This experiment determines, with PBE in Quantum ESPRESSO, the pressure at which ZrTiSn2O6 (P4mm) has a density within 0.03 g/cm³ of 5.79 g/cm³. Calculations can be carried out at the following settings only: 0, 2, 4 and 8 GPa.

At 0 GPa the first result is 5.49 g/cm³.
The current result is too low. It is known that pressure raises the density, so the search moves to 4 GPa, where the value is 5.80 g/cm³.
That lies within the tolerance, and no further runs are needed.